The question is which of 10 crystals that contain oxygen has a minimum direct gap of 3.877 eV, to within 0.100 eV. The minimum direct gap is calculated for one candidate at a time with VASP at the r2SCAN+rVV10 level. Before these calculations, the structures were relaxed using r2SCAN+D3(BJ).

For each candidate, the mean atomic mass is available beforehand, as shown below.

| candidate | structure | mean atomic mass (u) |
|---|---|---|
| ZnCdH4O4 | P2/m | 25 |
| Tl2O | R-3m | 142 |
| SnO | Pmn2_1 | 67 |
| FeC5O5 | C2/c | 18 |
| CdSnO2 | P4mm | 66 |
| Bi2Te2O | P4/nmm | 138 |
| SiGeO4 | I4_1/a | 27 |
| TiP2O6F2 | P-3m1 | 22 |
| Ge3Sb2O9 | P6_3/m | 43 |
| MgSnO2 | P4mm | 44 |

The choice is guided by earlier results for crystals that contain oxygen, in which the minimum direct gap is mostly smaller where the mean atomic mass is higher.

1. First in line is SiGeO4, with a calculated minimum direct gap of 4.424 eV.
2. This is too high, so a crystal with a higher mean atomic mass is taken next: MgSnO2, whose mean atomic mass is 44 u. It gives 2.414 eV.
3. The value lies below the target, and Ge3Sb2O9, whose mean atomic mass of 43 u is lower, is tried next. The result is 3.829 eV.

As the value lies within the tolerance of the target, this crystal is the one sought, found after three runs.